**Band gap of ZnS (zinc blende) as a function of biaxial strain in the (111) plane**

HSE06@PBE calculations in GPAW 26.7.0 locate the biaxial strain in the (111) plane that gives ZnS (zinc blende) a band gap of 3.277 eV, within 0.008 eV. The crystal structures come from an earlier relaxation with PBEsol. The setup permits calculations at -1, -0.5, 0, +0.5 and +1 % and at no other settings.

A first calculation at 0 % returns 3.413 eV. The value exceeds the target. A single run gives no direction, so we try +1 % next and get 3.276 eV.

This is close enough to 3.277 eV to meet the tolerance, so no further runs follow. Interpolation places exactly 3.277 eV at about +0.993 %.